Calculations with PBE in the unnamed code are used to find out at which biaxial strain in the (100) plane the density of In8AsN7 (Cm) equals 6.396 g/cm³, within 0.020 g/cm³. Only the following settings are available for runs: -1, 0, +1 and +2 %.

The first run, at +2 %, gives 6.347 g/cm³. Here stretching a crystal usually lowers its density. With the value so far too low, that places the next run at +1 %, and the result there is 6.423 g/cm³. No setting meets the target of 6.396 g/cm³. Its value lies between the results for the neighbouring settings +1 % and +2 %, but both miss the tolerance. The nearer one is +1 %, which gives 6.423 g/cm³. Interpolating linearly between them, the target would be reached at about +1.4 %.